This search varies the strain along [11-20] under uniaxial stress for LiTaO3 (R3c). The target density is 7.502 g/cm³, within 0.009 g/cm³. Each run is a calculation with PBEsol in VASP. The available settings are -2, -1, 0, +1 and +2 %. No other setting can be run.

The search starts at 0 %. The result is 7.442 g/cm³. The value is too low. We know that stretching a crystal usually lowers its density. So we move to -2 %. The result is 7.529 g/cm³. From the last two runs, a straight line puts the target at about -1.4 %. At -1 %, the closest setting, the run gives 7.485 g/cm³. Between -2 % and -1 % there is no further setting. The target 7.502 g/cm³ lies between their results. Neither is within the tolerance. We report -1 % as the closest, with 7.485 g/cm³. A straight line through the two results gives about -1.4 %.